We want to find the biaxial strain in the (0001) plane at which Mo2Te3S (P3m1) has a band gap of 0.387 eV, give or take 0.010 eV. The runs use rev-vdW-DF2 in VASP. Only the settings -2, -1, 0 and +2 % can be computed, and the search is restricted to these values.

At -2 %, the first calculation gives 0.416 eV. Because the first run already sat at the end of the range and came out too high, every remaining setting lies on one side of it. We therefore continued with 0 % and obtained 0.244 eV. With the target between the values at -2 % and 0 %, we choose -1 % next and obtain 0.387 eV. Since this is within the tolerance, we stop here.